Which biaxial strain in the (010) plane gives ZrTi3O8 (P2/m) a minimum direct gap of 3.62 eV, within 0.01 eV? Runs with HSE06 in the unnamed code settle the question. Structural relaxation preceded these calculations and used r2SCAN. Calculations are available only at the following settings: -3, -2, -1 and 0 %.

Starting at 0 %, the value comes out as 3.59 eV. A value that is too low at an extreme setting leaves one direction open. The search moves to -2 %, which gives 3.67 eV.

A straight line through the two latest runs gives about -0.8 %. Rounded to the nearest setting, -1 %, the run yields 3.62 eV. With this value inside the tolerance, the search is complete after three runs.